Tuning the minimum direct gap of GaAs (zinc blende) by pressure

For GaAs (zinc blende), the pressure is adjusted until the minimum direct gap comes to 0.469 eV, within 0.010 eV. The minimum direct gap is calculated with PBEsol in Elk 10.4.9. Runs are available only at 0, 0.5, 1, 1.5 and 2 GPa.

Run one is at 0 GPa and gives 0.418 eV.

The starting setting was the most extreme one available. Its value fell short of the target. Settings on the far side do not exist, so the search moved the other way. With 0.5 GPa, the value is 0.469 eV. This is within the tolerance of the target, so the search stops.